The question here is which of 13 crystals that contain silicon has a band gap of 2.42 eV, within 0.07 eV. The band gap is calculated with B3PW91 in PySCF, for one candidate at a time. The geometries on which these values rest were obtained earlier by relaxation with PBE. Each candidate's mean atomic mass is known beforehand, as the following table shows.

```
candidate    structure  mean atomic mass (u)
Si6GeSn            R3m                 44.98
SiGe          wurtzite                 50.36
SiGe3             P3m1                 61.49
SiGe7            P-43m                 67.06
Si6SnPb          P-42m                 61.80
Si6GeSn          P-42m                 44.98
SiGe              Pmna                 50.36
SiGe2Sn          I-42d                 73.01
Si6SnC           P-42m                 37.40
GeSiC2            P3m1                 31.18
SiC        zinc blende                 20.05
SiSnC2            P3m1                 42.70
SiGe              Imm2                 50.36
```

Earlier results for crystals that contain silicon show that those with a higher mean atomic mass mostly have a smaller band gap. This guides the choice among the candidates.

A first calculation, for Si6GeSn (R3m), gives 1.23 eV. Since the result falls short of the target, we turn to a lower mean atomic mass and take SiC, with 20.05 u, which gives 2.80 eV. On a linear estimate from the last two results, the target corresponds to a mean atomic mass of roughly 26.08 u. The closest remaining candidate is GeSiC2, at 31.18 u, which yields 3.14 eV. Contrary to the rule of thumb, GeSiC2 takes the result further from the target, which shows that the mean atomic mass is not the only factor at work. We continue the search all the same. To bring the result down, a crystal with a higher mean atomic mass is chosen, namely SiSnC2 at 42.70 u, and it yields 2.46 eV. With this value inside the tolerance, the crystal in question has been found.